MgGa4CdO8 (F-43m), minimum direct gap. Want 1.975 eV, within 0.010 eV. Will scan biaxial strain in the (001) plane. PBE calculations in VASP 6.6.1. The available settings are -2, -1, 0, +1 and +2 %. Nothing in between can be run.

First calculation at 0 % gives 2.158 eV.

Too high. One run does not show which way to go. Second run at +2 %: 1.981 eV. That is within the tolerance. We stop here.